We want to find, among 10 crystals of space group R-3c, one with a density of 4.50 g/cm³ give or take 0.30 g/cm³. Each candidate is calculated in turn using MACE with MACE-MPA-0.

We already have the mean atomic mass of all candidates. Here it is:

```
candidate,mean atomic mass (u)
Ta4Ag2O11,65.6
CrMo2N3,47.7
Al5Rh,39.6
HgPbO3,91.2
CaCO3,20.0
Hf3N2,112.7
LaCoO3,49.2
GaBO3,25.7
LiNbS3,39.2
Li2Ta4O11,53.7
```

The search draws on a trend seen in earlier results for crystals of space group R-3c: a higher mean atomic mass mostly comes with a higher density.

The first candidate is HgPbO3, and its density comes out at 10.18 g/cm³. Above target. Going to a lower mean atomic mass, we calculate LiNbS3 (39.2 u) and get 3.26 g/cm³. A straight line through the last two results puts the target at a mean atomic mass of about 48.5 u. Of the candidates left, LaCoO3 comes nearest with 49.2 u, and it gives 6.82 g/cm³. From the last two results, a linear estimate gives a mean atomic mass of about 42.7 u. Al5Rh, at 39.6 u, is the closest remaining candidate, and the calculation gives 4.41 g/cm³. Since the value is within the tolerance, this is the crystal the search was meant to find.